To find the biaxial strain in the (0001) plane that brings the band gap of MnO (R-3m) to 0.944 eV (within 0.006 eV), a series of PBE calculations was run in Quantum ESPRESSO 7.5. Only the following settings can be checked: -3, -2, -1 and 0 %.

A first calculation at 0 % returns 0.870 eV. Too low at the extreme setting means every candidate left lies on one side of it. The next run uses -1 % and returns 0.909 eV. The next setting comes from a straight line through the last two runs, which hits the target at roughly -1.9 %. Nearest available is -2 %, with 0.947 eV. Since this is within tolerance, the search ends after three runs.